### Choosing the biaxial strain in the (110) plane that gives Pb5Te2S3 (I4/mmm) a target volume per atom

This search seeks the biaxial strain in the (110) plane for which the volume per atom of Pb5Te2S3 (I4/mmm) equals 27.77 Å³ within 0.06 Å³. All runs are LDA calculations in VASP. Only the settings -0.75, 0, +0.75 and +1.5 % are available for calculation.

Starting at 0 %, the result is 28.20 Å³.

The last result was too high. The relevant physical fact is that stretching a crystal usually gives it more volume. Accordingly, -0.75 % was chosen next. This run gave 27.81 Å³.

The deviation from 27.77 Å³ is within the tolerance. In total, the search took two runs.